Calculations with PET-MAD-S 1.6 in UPET were made for one candidate after another, to find among 14 crystals that contain aluminium one with an elastic constant C11 of 318 GPa within 7 GPa.

Values of the mean nearest-neighbour distance, taken from earlier calculations, were available for all candidates and are listed below.

| candidate | mean nearest-neighbour distance (Å) |
|---|---|
| AlPd2Ir2As (P4mm) | 2.3960 |
| Al2GaP3 (P3m1) | 2.3650 |
| CaAlAs (P3m1) | 2.6953 |
| AlCuTe2 (R-3m) | 2.8229 |
| AlGaIn2Sb4 (R3m) | 2.7050 |
| AlF3 (ReO3 type) | 1.7995 |
| Li6AlPb5 (P3m1) | 2.9651 |
| AlB2AsP2 (P3m1) | 2.0360 |
| AlGaIn4Sb6 (P3m1) | 2.7437 |
| ScAl2InN4 (I-4) | 1.9612 |
| Al6Ag (R-3) | 2.8181 |
| Ti3AlGe2 (P6_3/mmc) | 2.5756 |
| AlInSbN (P3m1) | 2.1549 |
| Sc2Nb2Al3 (P6/mmm) | 2.7251 |

In earlier results for crystals that contain aluminium, those with a larger mean nearest-neighbour distance had mostly shown a lower elastic constant C11. The candidates were selected on this basis. The search started with AlPd2Ir2As, for which the result was 231 GPa. A result that low called for a smaller mean nearest-neighbour distance. The next candidate, ScAl2InN4, with a mean nearest-neighbour distance of 1.9612 Å, gave 242 GPa. The result fell short of the target, and AlF3, whose mean nearest-neighbour distance was 1.7995 Å, was chosen for its smaller mean nearest-neighbour distance. It gave 314 GPa. The result matched the target of 318 GPa within the tolerance, so this crystal was the one sought.